The search concerned Sc4InN5 (R-3m): at which strain along [11-20] under uniaxial stress would its volume per atom be 11.762 Å³, within 0.010 Å³? It was carried out with r2SCAN in VASP 6.6.1. No settings other than -1.5, -0.75, 0, +0.75 and +1.5 % could be used for the runs.

At 0 %, the first calculation yielded 11.712 Å³. So far the result had been too low. It is known that stretching a crystal usually gives it more volume. The search therefore moved to +1.5 %, and this gave 11.816 Å³.

A linear estimate from the last two runs placed the target near +0.72 %. The run was made at the nearest available setting, +0.75 %, and gave 11.763 Å³. The result was therefore close enough to the target of 11.762 Å³, and no further runs were made.

For reference, every run of this search is collected below in chronological order.

| strain (%) | volume per atom (Å³) |
|---|---|
| 0 | 11.712 |
| 1.5 | 11.816 |
| 0.75 | 11.763 |